For YAl5N6 (P3m1), the biaxial strain in the (11-20) plane giving a band gap of 3.52 eV within 0.01 eV is searched for, using HSE06@PBE as implemented in GPAW 26.7.0. The calculations were carried out on structures that had already been relaxed with PBE. The settings considered here are restricted to 0, +1.5, +3 and +4.5 %.

The search is begun at 0 %, where 3.67 eV is found. Since the result at the outermost setting already exceeded the target, only settings on one side were left. The calculation was then repeated with +3 %, which gave 3.59 eV. A straight line through the last two runs reaches the target at about +5.6 %. The nearest available setting, +4.5 %, gives 3.52 eV. The target is thus reached within the tolerance, and the search was completed after three runs.